Target: band gap of 7.89 eV (tolerance 0.20 eV). Candidates: 16 crystals of three elements. Method: PBE0, VASP, one candidate per run. Before the property calculations, each structure was relaxed with PBE. Known values of mean atomic mass for all candidates:

| candidate | mean atomic mass (u) |
|---|---|
| Si3GeO8 (P-4) | 24 |
| Al2InN3 (P3m1) | 35 |
| AlInO3 (R32) | 38 |
| MnCd4S5 (P3m1) | 66 |
| BaTiO3 (R-3) | 47 |
| Ge4SeS3 (R3m) | 58 |
| HfPbO3 (cubic perovskite) | 87 |
| Zn5CdS6 (P3m1) | 53 |
| ScAlO3 (R32) | 24 |
| YHF2 (P4/mmm) | 32 |
| ZnCdO2 (P-4m2) | 52 |
| ScInN2 (P-4m2) | 47 |
| SiGe5N8 (I-4) | 36 |
| Ca3MgSi2 (Pn-3m) | 33 |
| TiGeO4 (Cmmm) | 31 |
| ZrHfSe4 (Pmmn) | 98 |

For crystals of three elements, earlier results indicate that the band gap is mostly smaller where the mean atomic mass is higher. Candidates are selected accordingly.

ZnCdO2 is calculated first. Result: 2.11 eV. The result falls short of the target. The next choice, Si3GeO8, has a lower mean atomic mass of 24 u and gives 7.76 eV. With 7.76 eV, Si3GeO8 meets the target of 7.89 eV after two runs.